The aim was to find, among 14 crystals of space group R3m, one whose volume per atom is 27.174 Å³ to within 0.800 Å³. I used rev-vdW-DF2 in CP2K 2026.2 and calculated one candidate at a time. The mean atomic mass of each candidate is already known and is listed below.

| candidate | mean atomic mass (u) |
|---|---|
| SnGeSiC | 57.9 |
| Li2Ag | 40.6 |
| ZrSeS | 67.4 |
| Ge2BiSbTe5 | 123.8 |
| SiSnP2 | 52.2 |
| TiVCN | 31.2 |
| CaRuN2 | 42.3 |
| ScGaO3 | 32.5 |
| HfNb2VC4 | 57.9 |
| Sc2Ge2Te5 | 97.0 |
| SrCaBr2Cl2 | 59.7 |
| Si7GeSn2 | 50.7 |
| Si2GeN4 | 26.4 |
| GeS | 52.3 |

I relied on a trend seen in earlier results for crystals of space group R3m: where the mean atomic mass is higher, the volume per atom is mostly larger as well. For the first candidate, TiVCN, the volume per atom is 9.240 Å³. That is too low, so I turned next to a crystal with a higher mean atomic mass: Sc2Ge2Te5, whose mean atomic mass is 97.0 u. It gives 29.847 Å³. That is too high, so I turned next to a crystal with a lower mean atomic mass: ZrSeS, whose mean atomic mass is 67.4 u. It gives 24.312 Å³. Outcome of the search: no crystal found. Judging from the results and the rule I followed, the mean atomic mass of the wanted crystal should lie between 67.4 u and 97.0 u, yet no remaining candidate has a value there. Closest result: Sc2Ge2Te5, 29.847 Å³.